# A crystal with the target effective electron mass among crystals that contain cadmium

Which of 9 crystals that contain cadmium has an effective electron mass of 0.68 mₑ, within 0.03 mₑ? To answer this, I calculated the effective electron mass of one candidate after another with PBEsol in VASP 6.6.1.

The table below gives the band gap of every candidate, taken from earlier calculations.

```
candidate,band gap (eV)
Mg5Cd3S8 (Cmm2),2.23
Cd4S3O (P-43m),0.31
MgCdSn2O6 (Pmn2_1),1.56
ZnCdSi4O10 (Amm2),2.73
ZnCdC2N4 (P-3m1),2.13
ZnCd3Se4 (P3m1),0.55
MgCd4HgSe6 (Cm),0.49
CdSb2O6 (P-31m),1.51
CdN2 (Pna2_1),0.71
```

For crystals that contain cadmium, earlier calculations show that the effective electron mass mostly rises with the band gap: a larger band gap usually comes with a larger effective electron mass. This guided my choice.

Starting with ZnCd3Se4, I obtain 0.06 mₑ.

To raise the result, I turned to ZnCdC2N4, which has a larger band gap of 2.13 eV. Its result is 0.69 mₑ.

With this result, the crystal meets the target value 0.68 mₑ, and no further candidates were needed.